The aim is to identify which of 16 crystals of four elements has a volume per atom of 10.3 Å³ within 0.6 Å³. Candidates are calculated one after another with PET-OMat-S in UPET. Known values of the mean atomic mass for the candidates are collected in the table below.

| candidate | structure | mean atomic mass (u) |
|---|---|---|
| MgZnTe2O8 | P2 | 39.4 |
| K2AuPCl6 | Fm-3m | 51.9 |
| BaCaMg4As4 | P2/m | 57.4 |
| Mg4SiPbO8 | F-43m | 32.9 |
| Ti2TaAl2W3 | C2 | 110.3 |
| Y2Sc3In3N8 | Pmm2 | 48.1 |
| Ba2CuAuAs2 | P-6m2 | 114.2 |
| NaLiSi4N6 | Cm | 18.9 |
| Sr2MnSnO6 | P4/mmm | 44.5 |
| Ti2Al3IrRu4 | P4mm | 77.3 |
| NaLaNi4Si2 | P-6m2 | 56.6 |
| MgMo2P2O10 | P1 | 29.2 |
| Ca2AgAuP2 | P-6m2 | 74.5 |
| MnGa2SiO6 | P-6m2 | 31.8 |
| MnFe6PdPt2 | P4mm | 88.7 |
| CdSnSeS | R-3m | 85.5 |

Candidates are selected using a trend found in earlier results for crystals of four elements: those with a higher mean atomic mass mostly have a larger volume per atom.

The first candidate is Ti2TaAl2W3, for which a volume per atom of 16.2 Å³ is obtained. This result is above the target, so a crystal with a lower mean atomic mass is taken next: CdSnSeS, whose mean atomic mass is 85.5 u. It gives 24.4 Å³. The calculation of CdSnSeS does not follow the rule of thumb, as the result moved away from the target. Other factors besides the mean atomic mass are thus involved, and the search continues. A lower mean atomic mass is sought in the next candidate because the last result lies above the target. This leads to NaLiSi4N6, with 18.9 u, which gives 10.4 Å³. With this result inside the tolerance, the crystal is identified as the one sought, after three runs.